At what biaxial strain in the (001) plane does TiO2 (Pbca) have an effective electron mass of 1.57 mₑ, within 0.02 mₑ? This is determined by calculation, using PBEsol in GPAW 26.7.0. Only the settings -1.5, -0.75, 0, +0.75 and +1.5 % are available for calculation.

A first calculation at −1.5 % yields 1.22 mₑ. The first result, taken at the end of the range, falls short of the target. That leaves settings on one side only, and −0.75 % is tried next, giving 1.30 mₑ. Drawing a straight line through the two most recent results puts the target near +1.78 %. At +1.5 %, the closest available setting, the result is 1.58 mₑ. This meets the target of 1.57 mₑ within tolerance. The search is complete after three runs.